**Finding the pressure at which LiAlH4 (I4_1/a) reaches a target band gap**

At which pressure the band gap of LiAlH4 (I4_1/a) comes to 4.64 eV, within 0.03 eV, is settled here by calculations with r2SCAN in the unnamed code. Within this work, runs are possible at -2, -1, 0, 0.9, 2.1, 4.5, 9, 22.5 and 30 GPa and at no other settings.

With 4.5 GPa as the first setting, the result is 4.21 eV. The value is too low. Which way to move is not yet known from one run, so −1 GPa is tried next and gives 4.64 eV. With this value inside the tolerance, the search is complete after two runs.